Among 9 crystals of space group I4_1/amd, which one has a formation energy of -2.0226 eV/atom, to within 0.0700 eV/atom? Candidates are calculated one after the other with PBEsol in VASP.

For all candidates, the volume per atom has already been calculated. The values are collected below.

```
candidate  volume per atom (Å³)
ScSbO4                    12.97
ZrHfO4                    10.69
CaZnO2                    11.74
ZrHfN2                    11.57
YAsO4                     13.09
SbO2                      15.42
SrO2                      19.12
ZrPbO4                    13.71
LiYO2                     12.54
```

In earlier results for crystals of space group I4_1/amd, those with a larger volume per atom have mostly shown a higher formation energy. The search makes use of this relation when selecting candidates. Starting with ScSbO4, the result obtained is -2.1658 eV/atom. Since the result falls short of the target, the next candidate should have a larger volume per atom. YAsO4, at 13.09 Å³, is selected and yields -2.4773 eV/atom. The outcome for YAsO4 runs against the rule of thumb, as it moves away from the target. The volume per atom is therefore not a complete guide, and further candidates are considered. Since the result falls short of the target, the next candidate should have a larger volume per atom. ZrPbO4, at 13.71 Å³, is selected and yields -2.0181 eV/atom. This crystal is therefore the one sought, and the search ends after three runs.